Target: a band gap of 1.91 eV, with a tolerance of 0.08 eV. Candidates: 11 crystals that contain aluminium. Each is calculated in turn with PBEsol in the unnamed code.

Here are the candidates with their known mean atomic masses:

| candidate | mean atomic mass (u) |
|---|---|
| Nb2AlC (P6_3/mmc) | 56.20 |
| Ti3Al2W3 (R32) | 93.64 |
| Sc3Al2N5 (Immm) | 25.89 |
| Al3GaPt2 (Pn-3m) | 90.14 |
| Al2GaInBN5 (R3m) | 31.94 |
| Ca2AlAgS4 (I-42m) | 42.91 |
| AlGa2In2As5 (I-4m2) | 77.07 |
| AlBN2 (Cm) | 16.45 |
| ScAlB2N4 (P3m1) | 18.70 |
| AlInAs2 (P-4m2) | 72.91 |
| AlGa3P4 (P-43m) | 45.01 |

Earlier results for crystals that contain aluminium point to a trend. A higher mean atomic mass mostly comes with a smaller band gap, so we pick candidates accordingly.

1. We start with Al3GaPt2. Its band gap comes out as 0.00 eV.
2. That's too low, so next is a crystal with a lower mean atomic mass: Sc3Al2N5, at 25.89 u. It gives 0.52 eV.
3. Because the result is too low, AlBN2 is calculated next. Its mean atomic mass of 16.45 u is lower, and it yields 2.19 eV.
4. A linear estimate based on the last two results gives a mean atomic mass of about 18.03 u. The closest remaining candidate, ScAlB2N4 with 18.70 u, gives 1.89 eV.

This crystal meets the target, and the search ends after four runs.